The goal is a Drude plasma energy of 4.93 eV, with a tolerance of 0.20 eV, among 15 crystals that contain molybdenum. We work through them one by one with PBEsol calculations in the unnamed plane-wave code. So before starting, here is the Fermi velocity of each candidate, as found in earlier calculations.

```
candidate,mean Fermi velocity (×10⁵ m/s)
Ti2RuMo (P4/mmm),4.882
Ta2Mo (I4/mmm),5.074
Pd2Mo (I4/mmm),1.977
NbMo (Cmme),6.544
Ti2Mo (P-3m1),2.774
ZrMoGe2 (R-3m),3.126
ZrMo (CsCl type),4.656
TiMoN2 (R3m),2.276
RhIrWMo (Pmmm),7.055
Ti2NiMo (Heusler),3.456
AlMo3 (Cu3Au type),4.462
TaW2Mo (Heusler),7.877
CuIrMo2 (Pmm2),3.934
PtWMo2 (P4/mmm),6.057
Pt2WMo (P4/mmm),4.162
```

Among crystals that contain molybdenum, a higher Fermi velocity has mostly gone with a higher Drude plasma energy in earlier results, so we can use the Fermi velocity as a guide. For the first run we take NbMo and get 7.61 eV. Too high. We go to a lower Fermi velocity and take Pt2WMo, whose Fermi velocity is 4.162 ×10⁵ m/s. That gives 6.33 eV. The result is above the target, so we pick a crystal with a lower Fermi velocity, namely Ti2Mo at 2.774 ×10⁵ m/s, and get 4.84 eV. That is within the tolerance, so this crystal is the one we were looking for, found after three runs.